Goal: find the biaxial strain in the (001) plane at which the strain normal to the plane of CoNi4Si10 (I4/mmm) reaches 2.9 %, within 0.3 %. We run PBE calculations in VASP. The only settings we can calculate are -2, -1, +1 and +2 %.

Starting point +1 %. Result: −1.4 %. The current value is too low. Because a crystal that is stretched in a plane usually gets thinner across it, the search continues with −2 % and gets 2.9 %. This is within the tolerance, so the search stops here.